The target for MoSeS (R3m) is a lattice parameter c of 17.68 Å, within 0.03 Å. The setting to find is the pressure, and LDA calculations in CP2K are used for it. Only a fixed set of settings can be run here: 0, 1, 2, 3 and 4 GPa.

The first run, at 0 GPa, gives 18.37 Å. The value so far is too high. Since pressure usually shortens the lattice parameters, the next setting to try is 1 GPa. It gives 18.11 Å.

Drawing a straight line through the last two results gives roughly 2.7 GPa. The nearest setting we can use is 3 GPa, and it gives 17.75 Å. That step went the right way but not far enough, so the next run is further on, at 4 GPa. It gives 17.62 Å. No available setting hits 17.68 Å. It lies between the results of the neighbouring settings 3 GPa and 4 GPa, and both miss the tolerance. Closest is 4 GPa at 17.62 Å. By linear interpolation, the target would be reached at about 3.5 GPa.